Finding the biaxial strain in the (001) plane at which ZrHf3O8 (P-42m) reaches a chosen mean nearest-neighbour distance

For ZrHf3O8 (P-42m), the task is to find the biaxial strain in the (001) plane at which the mean nearest-neighbour distance comes to 2.054 Å, give or take 0.001 Å. The runs were done with PBEsol in VASP 6.6.1. Since the calculations can only be done at -0.5, 0, +0.5 and +1 %, the question really comes down to which of these settings gets closest.

Starting at +0.5 %, the value is 2.061 Å. The current result is too high, and stretching a crystal usually moves its atoms apart. Putting those two together, the next setting to try was 0 %. It gave 2.057 Å. A straight line through the last two runs reaches the target at about -0.38 %. The nearest setting available is -0.5 %, which gives 2.052 Å. Between -0.5 % and 0 % there is no setting left to try, and neither result is within the tolerance of the target. The target, 2.054 Å, lies between them. The nearest result is that of -0.5 %, 2.052 Å, and a linear interpolation puts the crossing at about -0.30 %.